This memo records a search for the biaxial strain in the (0001) plane at which TiMn2 (P6_3/mmc) has a mean nearest-neighbour distance of 2.4548 Å, within 0.0020 Å, using PBE in GPAW. Runs are available only at the following settings: -2, -1, 0, +1 and +2 %.

The search starts at 0 %, which gives 2.4736 Å. Value so far: too high. Known behaviour: stretching a crystal usually moves its atoms apart. Next setting: −2 %, result 2.4396 Å. By a linear estimate, the target lies at about −1.1 %. Running at the nearest available setting, −1 %, gives 2.4562 Å. This meets the target. Final setting: −1 %. Final value: 2.4562 Å. Runs used: three runs.